**Locating a specified maximum zone-centre phonon frequency without LO shift among crystals of the CsCl type that contain cobalt**

Among 8 crystals of the CsCl type that contain cobalt, the search looks for one with a maximum zone-centre phonon frequency without LO shift of 444.0 cm⁻¹, within 7.0 cm⁻¹. Each candidate is calculated separately with MACE-MPA-0 in MACE 0.3.16.

Earlier calculations give the mean nearest-neighbour distance of each candidate, listed below.

```
candidate  mean nearest-neighbour distance (Å)
ZrCo                                    2.7657
TiCo                                    2.5832
TaCo                                    2.6504
BeCo                                    2.2402
GaCo                                    2.4957
HfCo                                    2.7263
CoMo                                    2.5820
CoSi                                    2.3821
```

The choice of candidate follows a trend from earlier results for crystals of the CsCl type that contain cobalt: where the mean nearest-neighbour distance is larger, the maximum zone-centre phonon frequency without LO shift is mostly lower.

For CoMo, the first candidate, the result is 87.0 cm⁻¹. The result lies below the target. Next is BeCo, whose mean nearest-neighbour distance of 2.2402 Å is smaller, and the calculation gives 446.7 cm⁻¹. The result is close enough to the target, and the search stops at this crystal.